## Films with (11-20) faces: picking a crystal with the desired electron affinity

The task is to find, among 11 films with (11-20) faces, one whose electron affinity is 2.50 eV within 0.08 eV. The electron affinity comes from vdW-DF-C09 calculations in SIESTA, run for one candidate at a time. Before these calculations, the structures had been relaxed with PBEsol. Earlier calculations already provide the band gap of all candidates:

| candidate | crystal structure | film | band gap (eV) |
|---|---|---|---|
| AlGa3AsP3(11-20) | R3m | 9.7 Å | 0.852 |
| MgZn4Se4S(11-20) | R3m | 8.0 Å | 2.421 |
| NaSnN(11-20) | P6_3mc | 10.0 Å | 0.770 |
| MgPbSeC(11-20) | R3m | 3.9 Å | 0.626 |
| GaAs(11-20) | wurtzite | 8.0 Å | 1.464 |
| LiTaO3(11-20) | R3c | 5.1 Å | 3.881 |
| ZnSiBiAs(11-20) | R3m | 8.3 Å | 0.265 |
| ScAlN2(11-20) | P3m1 | 10.0 Å | 2.310 |
| CdSnP2(11-20) | R3m | 8.3 Å | 0.566 |
| InBAsP(11-20) | P3m1 | 7.4 Å | 0.775 |
| Cd5Te2SeS2(11-20) | R3m | 4.3 Å | 2.263 |

For films with (11-20) faces, earlier results link a larger band gap to a smaller electron affinity in most cases. This is used to pick the next candidate.

I started with InBAsP(11-20) and got an electron affinity of 4.13 eV. That is too high, so the next pick has a larger band gap: MgZn4Se4S(11-20), with 2.421 eV. It gives 3.59 eV. The last result lies above the target. Going to a larger band gap, the choice is LiTaO3(11-20) with 3.881 eV, giving 2.45 eV. That matches the target within the tolerance, so the search stops with this crystal.